I wanted to find out which of 8 crystals of space group Cm had a formation energy of −0.1013 eV/atom, within 0.0200 eV/atom. The candidates were calculated one at a time with PBEsol in VASP 6.6.1.

The table below lists the mean nearest-neighbour distance of each candidate, taken from earlier calculations.

| candidate | mean nearest-neighbour distance (Å) |
|---|---|
| Al4Ga4SbN7 | 1.95 |
| TaWMo3 | 2.71 |
| Al3InCd2O8 | 1.95 |
| TaNbMo2As8 | 2.57 |
| Au3SiSn3 | 2.66 |
| AlGa3In2AsP5 | 2.40 |
| Al5Sb2As3 | 2.50 |
| Ga3In2As5 | 2.49 |

For crystals of space group Cm, earlier results had shown that a larger mean nearest-neighbour distance mostly went with a higher formation energy. The next candidate was chosen with this in mind. The first calculation was for Al4Ga4SbN7, and the result was −0.6667 eV/atom. To bring the value up, a candidate with a larger mean nearest-neighbour distance was needed. The choice was AlGa3In2AsP5, at 2.40 Å, and its result was −0.3252 eV/atom. A straight line through the last two results put the target at a mean nearest-neighbour distance of about 2.70 Å. Of the remaining candidates, TaWMo3 came closest, with 2.71 Å, and it gave −0.0759 eV/atom. A linear estimate from the last two results placed the target at a mean nearest-neighbour distance of about 2.68 Å. The nearest candidate left was Au3SiSn3 (2.66 Å), which gave −0.1100 eV/atom. The result was within the tolerance, so this crystal was the one looked for.